Reaching a wanted mean nearest-neighbour distance in PbTe (rock salt): a scan of the share of Te replaced by S

The question here is which share of Te replaced by S brings the mean nearest-neighbour distance of PbTe (rock salt) to 3.07 Å within 0.01 Å. It is answered with LDA calculations in VASP. At settings other than 0, 25, 50, 75 and 100 %, no runs could be done.

The first run, at 100 %, gives 2.93 Å. With the first run at the limit of the range and its value too low, only the settings on the far side were left to try. 75 % came next and gave 3.00 Å. A linear estimate from the last two runs puts the target at about 50 %, so the next run is at 50 %, the nearest setting available. It gives 3.07 Å. The result lies close enough to 3.07 Å to count as a match, and the search stopped here.